Among 11 crystals of four elements, I looked for one with an estimated Vickers hardness of 4.9 GPa, within 0.3 GPa, calculating one at a time with PET-OMAD-S in UPET.

Earlier calculations already give the formation energy of every candidate, listed below.

\begin{tabular}{lr}
\hline
candidate & formation energy (eV/atom) \\
\hline
Al2GaIn3Sb6 (C2) & -0.0876 \\
In2BSb2P (P3m1) & 0.2170 \\
Al6As2PN3 (P31m) & -0.5871 \\
Al2In2Sb3As (R3m) & -0.1265 \\
AlGa2SbP2 (P3m1) & -0.2942 \\
Al2InSbP2 (I-4m2) & -0.2607 \\
AlGa2In2N5 (C222\_1) & -0.4985 \\
Al2GaAsP2 (I-4m2) & -0.4595 \\
AlGa7As5P3 (Cm) & -0.3539 \\
AlGaBN3 (P3m1) & -0.8408 \\
Al2InP2N (P3m1) & -0.4269 \\
\hline
\end{tabular}

Earlier results for crystals of four elements show that those with a higher formation energy mostly have a lower estimated Vickers hardness, so I used that to guide the choice.

1. The first candidate was Al2InP2N, and its estimated Vickers hardness came out as 6.4 GPa.
2. Since the result was too high, I moved to a crystal with a higher formation energy, Al2InSbP2 (−0.2607 eV/atom), and got 4.7 GPa.

Since this is within the tolerance, this crystal is the answer, found after two runs.